### Share of Te replaced by Se as a means to set the formation energy of RuTe2 (Pa-3)

PET-OMat-S calculations with UPET 0.3.1 locate the share of Te replaced by Se giving RuTe2 (Pa-3) a formation energy of -0.3196 eV/atom (tolerance 0.0040 eV/atom). The accessible settings are restricted to 0, 37.5, 50, 75 and 100 %.

Starting at 100 % gives -0.4092 eV/atom. The first run, at an extreme setting, gave a value too low, so only settings on one side remain. 50 % is next and gives -0.3574 eV/atom.

A linear estimate from the last two runs points to about 14 %. We run the nearest setting, 0 %, and obtain -0.3202 eV/atom. This satisfies the tolerance, and the search is complete after three runs.